Looking through films that contain zirconium for the right ionisation energy

Here the task was to find, among 15 films that contain zirconium, a crystal with an ionisation energy of 7.85 eV (tolerance 0.20 eV). We worked through them one by one with r2SCAN calculations in GPAW 26.7.0. The table below gave the band gap for every candidate, taken from earlier calculations.

| candidate | crystal structure | film | band gap (eV) |
|---|---|---|---|
| ZrHfTi2O8(100) | Imm2 | 10.1 Å | 2.107 |
| ZrO2(100) | P4_2/mnm | 9.7 Å | 4.464 |
| ZrTiO4(001) | P2_1 | 15.3 Å | 2.865 |
| ZrSeO(100) | P4/nmm | 3.6 Å | 1.603 |
| SrZrO3(100) | Pnma | 8.7 Å | 4.069 |
| ZrSiC2(10-10) | P6_3mc | 14.2 Å | 0.241 |
| SrZrO2(11-20) | R3m | 5.5 Å | 0.170 |
| ZrSiGe2O8(100) | Cmmm | 9.3 Å | 1.464 |
| ZrGeO4(100) | Cmmm | 13.1 Å | 1.599 |
| ZrSnS4(110) | Imma | 7.7 Å | 1.172 |
| ZrSO(100) | P4/nmm | 5.4 Å | 1.978 |
| Cs2ZrI6(111) | Fm-3m | 20.0 Å | 2.174 |
| ZrCoSb(110) | half-Heusler | 8.6 Å | 0.169 |
| ZrS2(100) | Pca2_1 | 9.6 Å | 1.496 |
| BaZrS3(100) | Pnma | 3.5 Å | 0.987 |

We relied on a trend from earlier results for films that contain zirconium: a larger band gap mostly came with a higher ionisation energy.

We started with ZrSnS4(110), which gave 6.43 eV.

To bring the value up, the next pick had a larger band gap. It was Cs2ZrI6(111), whose band gap was 2.174 eV, and the result was 5.87 eV.

Cs2ZrI6(111) broke the rule of thumb and moved away from the target, so more than band gap was at play. The search went on. With the result below the target, we chose SrZrO3(100), which had a larger band gap at 4.069 eV, and got 6.07 eV.

It was too low, so we went for a crystal with a larger band gap. That was ZrO2(100), at 4.464 eV, and it came out at 7.87 eV.

So this crystal was the one, and the search ended.